Search among crystals of space group C2/m for a crystal with the wanted band gap

Which of these 8 crystals of space group C2/m comes to a band gap of 3.8 eV within 0.2 eV? Candidates are taken one at a time, with HISS calculations in the unnamed plane-wave code.

For each candidate, the volume per atom from previous calculations is listed below.

```
candidate   volume per atom (Å³)
AlGa2Au3O6                  11.6
AlGa2Cu3O6                  10.5
TaIr5                       14.4
CoRu5Sn6                    19.2
FeRu5Sn6                    19.2
AlGa2Ag3O6                  11.5
LaYO3                       14.9
Y2Sc2InN5                   12.8
```

For crystals of space group C2/m, earlier data show a smaller band gap mostly accompanying a larger volume per atom. That trend informs which candidate comes next.

Starting with TaIr5: 0.0 eV.

Too low. Moving to a smaller volume per atom, we try AlGa2Ag3O6 (11.5 Å³), which gives 3.2 eV.

On a straight line through the last two results, the target would lie at a volume per atom of roughly 11.0 Å³. Among the remaining candidates AlGa2Cu3O6 comes closest, with 10.5 Å³. It gives 3.8 eV.

That matches the target of 3.8 eV. Search closed after three runs.